Which biaxial strain in the (111) plane gives Cr6Cu2CN (Fm-3m) a mean nearest-neighbour distance of 2.039 Å? A result within 0.001 Å counts as a hit. Runs are made with PBEsol in the unnamed plane-wave code. Settings in between cannot be run. The allowed settings are 0, +1.2, +2.4 and +3.6 %.

The first run is at +2.4 %. It gives 2.035 Å.

So far the result is too low. Since stretching a crystal usually moves its atoms apart, we move to +3.6 %. The result is 2.039 Å.

This result matches 2.039 Å within the tolerance. So the search is complete.